Target: a substitution energy of 3.052 eV, within 0.100 eV. Candidates: 10 bismuth-doped crystals. Method: r2SCAN+D3(BJ) in VASP, one candidate per run. For each candidate, the change in volume per atom is known from earlier calculations. The values are as follows.

<table>
<tr><th>candidate</th><th>crystal structure</th><th>defect</th><th>change in volume (%)</th></tr>
<tr><td>GaIn3Te2Se2</td><td>P3m1</td><td>Bi-doped, cell of 32 atoms</td><td>-0.36</td></tr>
<tr><td>TiSnTe2S2</td><td>P3m1</td><td>Bi-doped, cell of 24 atoms</td><td>1.18</td></tr>
<tr><td>As2Te3</td><td>P-1</td><td>Bi-doped, cell of 50 atoms</td><td>1.22</td></tr>
<tr><td>HgSe</td><td>P3_221</td><td>Bi-doped, cell of 24 atoms</td><td>2.22</td></tr>
<tr><td>TiMoSeS3</td><td>P3m1</td><td>Bi-doped, cell of 24 atoms</td><td>3.70</td></tr>
<tr><td>HfTaTe4</td><td>P2/m</td><td>Bi-doped, cell of 24 atoms</td><td>0.07</td></tr>
<tr><td>ZrSnTe4</td><td>P-3m1</td><td>Bi-doped, cell of 24 atoms</td><td>1.27</td></tr>
<tr><td>GaS</td><td>P6_3/mmc</td><td>Bi-doped, cell of 32 atoms</td><td>3.52</td></tr>
<tr><td>Sb2Te3</td><td>R-3m</td><td>Bi-doped, cell of 35 atoms</td><td>-0.95</td></tr>
<tr><td>WMo3Se2S6</td><td>Pmm2</td><td>Bi-doped, cell of 24 atoms</td><td>2.70</td></tr>
</table>

Among bismuth-doped crystals, those with a larger change in volume per atom mostly have a higher substitution energy, according to earlier results. The search uses this trend. The first candidate is Bi-doped HfTaTe4. Its substitution energy comes out at 1.423 eV. Since the value is too low, we try Bi-doped ZrSnTe4. Its change in volume per atom of 1.27 % is larger. The result is 0.450 eV. The value for Bi-doped ZrSnTe4 moved away from the target. Thus change in volume per atom is not the only factor. We go on. Since the value is too low, we try Bi-doped GaS. Its change in volume per atom of 3.52 % is larger. The result is 3.055 eV. This crystal is the one sought, and the search stops.